## Selecting from crystals of space group R-3m that contain oxygen by elastic constant C33

This search identifies, among 12 crystals of space group R-3m that contain oxygen, a crystal whose elastic constant C33 equals 137.42 GPa within 10.00 GPa, calculating one candidate at a time (MACE-MPA-0, MACE 0.3.16). Previously calculated formation energies of the candidates are given below.

\begin{tabular}{lr}
\hline
candidate & formation energy (eV/atom) \\
\hline
Sn2SO3 & -1.2800 \\
Mg4SnO5 & -2.3913 \\
Na2Li2TeO & -0.9614 \\
HfNb3O8 & -2.7363 \\
Ca3Zn2O5 & -2.3956 \\
Zr2Hf2NbO10 & -3.3447 \\
LaZnPO & -1.9773 \\
InAg3O2 & -0.2857 \\
ZrHfO4 & -3.5549 \\
Na2Li2SO & -1.1494 \\
Zr2HfNb2O10 & -3.0872 \\
Zr5C2O3 & -1.8700 \\
\hline
\end{tabular}

For crystals of space group R-3m that contain oxygen, earlier results link a higher formation energy mostly to a lower elastic constant C33. This guides the selection.

For HfNb3O8, the first candidate, the elastic constant C33 is 326.58 GPa.

The value is too high. Na2Li2TeO, with a higher formation energy (-0.9614 eV/atom), gives 56.33 GPa.

The linear estimate is a formation energy of about -1.4940 eV/atom. Sn2SO3, whose formation energy is -1.2800 eV/atom, comes nearest and gives 136.62 GPa.

The search stops here: this is the crystal sought.